At which biaxial strain in the (001) plane does the minimum direct gap of ZrHfSi2O8 (I-4m2) reach 5.480 eV, within 0.020 eV? Calculations with LAK in VASP answer this. All crystal structures had been relaxed with PBE before these calculations. Sampling is restricted to -0.8, 0, +0.8 and +1.6 %, with nothing in between.

With 0 % as the starting point, the value is 5.596 eV. Since the value is too high and a single run cannot tell the direction, -0.8 % is tried next, giving 5.714 eV. By a linear estimate, the target lies at about +0.79 %. Running at the nearest setting, +0.8 %, yields 5.482 eV. This falls within the tolerance, so the search for 5.480 eV ends with three runs.

For reference, every run from the steps above is collected here, in order.

```
strain (%),minimum direct gap (eV)
0,5.596
-0.8,5.714
0.8,5.482
```